Tuning the electronic permittivity of KLaTiO4 (P4/nmm) through the pressure

We want to know the pressure for which the electronic permittivity of KLaTiO4 (P4/nmm) comes to 4.59 within 0.01. Calculations with PBEsol, carried out in VASP 6.6.1, will tell us. For this task, the runs have been set up at 0, 2.5, 5 and 7.5 GPa and at no other settings.

A first run at 5 GPa gives a value of 4.62.

That is above the target, but one point is not enough to know in which direction to move. A second run at 2.5 GPa gives 4.59.

This meets the target of 4.59 within the tolerance, and the search is complete.